Searching crystals that contain tin for a target density

Which of 8 crystals that contain tin has a density of 3.97 g/cm³, within 0.10 g/cm³? The density is calculated for one candidate at a time. The calculations use PBEsol in the unnamed code.

The table below shows the known mean atomic mass of each candidate.

```
candidate,mean atomic mass (u)
Ge2Sn (antifluorite),88
Ge2Sn (P6_3/mmc),88
AlSn (WC type),73
NiSn3 (Fm-3m),104
Ge7Sn (Amm2),78
MnSnF6 (R-3),36
SnO (P2_1),67
SnS (zinc blende),75
```

For crystals that contain tin, earlier results link two properties. When the mean atomic mass is higher, the density is mostly higher. The search follows this trend.

Start with AlSn. The calculation gives 4.96 g/cm³.

Too high. The next candidate needs a lower mean atomic mass. That is SnO, at 67 u. Its result is 6.07 g/cm³.

Against the rule of thumb, SnO moved the result away from the target. The mean atomic mass is not the only factor. The search continues. To bring the value down, the next candidate is MnSnF6, with a lower mean atomic mass of 36 u. It gives 3.93 g/cm³.

This is the crystal we were looking for.